## Which share of In replaced by Ga gives the band gap we want for ScIn3O6 (R3)

The question for this entry: at which share of In replaced by Ga does the band gap of ScIn3O6 (R3) reach 3.3 eV, within 0.1 eV? We answer it with PBEsol calculations in Quantum ESPRESSO. Only 0, 33.3, 66.7 and 100 % are available as settings for a run.

A first calculation at 66.7 % yields 2.8 eV. That is too low, and a single run does not tell us which way to go, so we make a second run at 33.3 %. It gives 2.4 eV. Since the last step took us further off, the next setting is 100 %, on the opposite side. It yields 3.3 eV. That meets the target of 3.3 eV within the tolerance, so no further runs are needed.